# Setting the volume per atom of Cu2IrReN6 (R-3) by means of the pressure

I searched for the pressure at which the calculated volume per atom of Cu2IrReN6 (R-3) equals 9.770 Å³ within 0.020 Å³. All runs used LDA in SIESTA 5.4.2. I could run the calculations only at the following settings: 0, 4, 8, 12 and 16 GPa.

The starting point was 0 GPa, where the value came out as 9.897 Å³.

It is known that pressure lowers the volume per atom. Because the current value was too high, this pointed to 4 GPa as the next setting, and the run there gave 9.759 Å³.

With this value inside the tolerance, I ended the search, having made two runs.